### Picking one of the crystals that contain oxygen by its density

The goal is a density of 5.89 g/cm³, within 0.20 g/cm³, among 12 crystals that contain oxygen. The candidates are calculated one by one with r2SCAN in VASP.

Below, each candidate is shown with its mean atomic mass, known beforehand.

| candidate | structure | mean atomic mass (u) |
|---|---|---|
| GaInO3 | Pnma | 46.51 |
| LaNbO4 | Cmmm | 49.30 |
| Li2ZrSO6 | R3 | 23.32 |
| Ba2CaB2O6 | R-3m | 39.30 |
| Ba2SrTi3O9 | Pm | 43.32 |
| HgO | rock salt | 108.29 |
| MgZrTiO5 | Amm2 | 30.42 |
| Ba2SrHf4PbO12 | I4/mmm | 73.77 |
| Cd2GeO4 | I-42d | 51.64 |
| MgZnMo2O8 | P2 | 34.13 |
| ZrTiPb2O6 | P4mm | 64.95 |
| Y3VO6 | P-62m | 41.37 |

Earlier results for crystals that contain oxygen show that those with a higher mean atomic mass mostly have a higher density, and this guides which candidate to try next. For Li2ZrSO6, the first candidate, the calculation yields 4.22 g/cm³. Below target. The next choice is Ba2CaB2O6, with a higher mean atomic mass of 39.30 u. Its result is 4.71 g/cm³. The linear estimate from the last two results is a mean atomic mass of about 77.78 u, so we take Ba2SrHf4PbO12, whose mean atomic mass of 73.77 u is nearest among those left. It gives 8.65 g/cm³. Drawing a straight line through the two latest results suggests a mean atomic mass of roughly 49.62 u. The closest remaining crystal is LaNbO4, at 49.30 u, which yields 5.55 g/cm³. Fitting a straight line through the two most recent results gives a mean atomic mass of about 51.98 u, and the nearest remaining candidate, Cd2GeO4 at 51.64 u, yields 5.91 g/cm³. Since the result agrees with the target value, 5.89 g/cm³, within the tolerance, this is the crystal we wanted.